For H5SeC9ClO (P-1), the aim is a volume per atom of 11.31 Å³, within 0.20 Å³, and the quantity to be varied is the pressure. The calculations were carried out at the HSE06+D3 level in VASP. Calculations are, however, available only at 0, 1, 2 and 4 GPa, so the answer must be drawn from these settings alone.

We begin at 0 GPa, which gives 11.81 Å³. It is known that pressure lowers the volume per atom. As the result obtained so far is too high, the search moves accordingly to 2 GPa, where the value is 10.45 Å³. A linear estimate from the last two points places the target near 0.7 GPa, so the next run is at 1 GPa, the closest setting available. It gives 10.98 Å³. The available settings do not permit the target to be met. The results for 0 GPa and 1 GPa, which are neighbours, lie on either side of 11.31 Å³, yet each misses it by more than the tolerance. 1 GPa gives the closest value, 10.98 Å³. A straight line between the two results crosses the target at around 0.6 GPa.